Here is a search problem. For SiGe2Sn (P6_3mc), at which biaxial strain in the (0001) plane does the strain normal to the plane come to -0.3 % within 0.1 %? The runs use PBEsol in GPAW. The available settings are limited to -1.6, -0.8, +0.8 and +1.6 %.

We start at +1.6 %. The result is -0.6 %. The value so far is too low. Since a crystal that is stretched in a plane usually gets thinner across it, the next setting should be +0.8 %. It gives -0.3 %. This meets the target of -0.3 % within the tolerance, which took two runs in all.